Search for a target bulk modulus among crystals that contain silicon

The target was a bulk modulus of 131 GPa, within 5 GPa, and the candidates were 12 crystals that contain silicon. I calculated them one at a time with PET-OMat-S in UPET 0.3.1.

The table below lists the formation energy of each candidate, taken from earlier calculations.

| candidate | structure | formation energy (eV/atom) |
|---|---|---|
| Sc2SiPb | Pmn2_1 | -0.4611 |
| Ag3SiP7 | P2_1/m | -0.0398 |
| ZnAg2SiSe4 | I-4 | -0.3900 |
| Hf2CoPt3Si4 | Cm | -0.7580 |
| Si7C | Amm2 | 0.1946 |
| SiGe | NiAs type | 0.3899 |
| Y2Fe3Ru3Si4 | P2/m | -0.6090 |
| Si5Sn3 | Pm | 0.1865 |
| Ti2IrSi2 | P4/mbm | -0.9145 |
| Hf2TiNbSi4 | Pmmm | -0.4298 |
| Si5Ge7 | Cm | 0.0154 |
| ZrTaNb2Si8 | C222 | -0.5172 |

Among crystals that contain silicon, earlier results showed formation energy and bulk modulus mostly moving in opposite directions: a higher formation energy usually meant a lower bulk modulus. This guided the choice.

The first candidate was Hf2CoPt3Si4, and its bulk modulus came out as 181 GPa. The result was above the target, so the next candidate needed a higher formation energy. I chose ZnAg2SiSe4 (-0.3900 eV/atom), which gave 51 GPa. From a linear estimate based on the last two results, the target corresponded to a formation energy of roughly -0.6165 eV/atom. The closest remaining candidate was Y2Fe3Ru3Si4, at -0.6090 eV/atom, which gave 155 GPa. The last two points, on a straight line, pointed to a formation energy of about -0.5585 eV/atom. Among the remaining crystals, ZrTaNb2Si8 with -0.5172 eV/atom was closest. It gave 160 GPa. The step to ZrTaNb2Si8 led away from the target, against expectation, so the formation energy did not tell the whole story. The search continued. Since the value was too high, I went for Hf2TiNbSi4, with a higher formation energy of -0.4298 eV/atom. It came out at 132 GPa. With this crystal inside the tolerance, the search was complete after five runs.